GaSb (zinc blende): Debye temperature against share of Ga replaced by Al

Runs with PBEsol in VASP are used to find the share of Ga replaced by Al at which GaSb (zinc blende) reaches a Debye temperature of 280 K. A deviation of up to 2 K is accepted. Runs are possible only at 0, 25, 50, 75 and 100 %.

At 0 %, the first run yields 248 K. The first run at an extreme setting gave a value that was too low. This leaves settings on one side only. We therefore try 25 %. The result is 261 K. By a linear estimate, the target lies at about 62 %. The next run is at 50 %, the nearest available setting. It yields 267 K. Not far enough yet. Continuing in the same direction to 75 % gives 274 K. The last two runs, joined by a straight line, hit the target near 96 %. The closest available setting is 100 %, which gives 281 K. The tolerance is met, so the search ends. It took five runs in total.